### Which of the crystals that contain oxygen has the band gap we want?

We search 15 crystals that contain oxygen for one with a band gap of 3.8 eV, allowing 0.2 eV either way. Each candidate is calculated on its own, with LDA in GPAW. The crystal structures themselves come from an earlier relaxation with PBEsol, a separate method. Before we start, the table shows the known mean atomic mass of every candidate.

| candidate | mean atomic mass (u) |
|---|---|
| InAgSO (R3m) | 68 |
| RhO2 (I4_1/amd) | 45 |
| MnSnO3 (R-3) | 44 |
| Sr2NbSnO6 (P4/mmm) | 48 |
| YNbPb2O6 (Amm2) | 69 |
| CO2 (P6_222) | 15 |
| LiScO2 (R-3m) | 21 |
| TiTaPb2O6 (P4/mmm) | 74 |
| Ta2SbAsO8 (P1) | 57 |
| MgSiO3 (Cm) | 20 |
| SiGeN2O (Cc) | 29 |
| Mg3Zn5O8 (P3m1) | 33 |
| GaHO2 (Pnma) | 26 |
| NaLiTa2O6 (Fm-3m) | 49 |
| NiPtO2 (R-3m) | 71 |

Earlier results for crystals that contain oxygen show that those with a higher mean atomic mass mostly have a smaller band gap. We use this to guide our choice. We begin with GaHO2, and the result is 3.5 eV. That is too low, so next we try a crystal with a lower mean atomic mass: LiScO2, whose mean atomic mass is 21 u. It gives 3.8 eV. This crystal matches the target of 3.8 eV, so we are done after two runs.